Which of the crystals that contain niobium has the wanted formation energy?

We search 13 crystals that contain niobium for a formation energy of -0.7212 eV/atom, within 0.0700 eV/atom, using PBEsol calculations in GPAW, one candidate after another.

Earlier calculations give the mean nearest-neighbour distance of each candidate, listed in the table below.

| candidate | mean nearest-neighbour distance (Å) |
|---|---|
| Ti7NbC4 (R3m) | 2.0928 |
| Nb2VB6 (R-3m) | 1.9562 |
| NbCrTe2O10 (P4) | 1.8142 |
| NbRu4MoC6 (P-6m2) | 2.1396 |
| NbCrP8 (C2) | 2.2354 |
| Ti3NbCo8 (R3m) | 2.4474 |
| MgHf2Nb (Pmm2) | 2.9575 |
| TaNbMoP3 (Amm2) | 2.4873 |
| Nb3Sn (Cu3Au type) | 2.9485 |
| ZrTaNbGa9 (Cm) | 2.6798 |
| NbWSi3Ge (Cm) | 2.6376 |
| SrCaNb2O6 (Imm2) | 2.1047 |
| NbW3 (Fm-3m) | 2.7515 |

Among crystals that contain niobium, earlier results show that a larger mean nearest-neighbour distance mostly goes with a higher formation energy. We use this to choose the next candidate.

We start with NbRu4MoC6. Its formation energy comes out as 0.2915 eV/atom. Since the result is too high, we pick a crystal with a smaller mean nearest-neighbour distance, namely NbCrTe2O10 (1.8142 Å), and get -1.4996 eV/atom. Next, a linear estimate from the last two results gives a mean nearest-neighbour distance of about 1.9556 Å, so Nb2VB6 (1.9562 Å) is calculated. It gives -0.7664 eV/atom. This crystal matches the target of -0.7212 eV/atom within the tolerance, so it is the one we were looking for.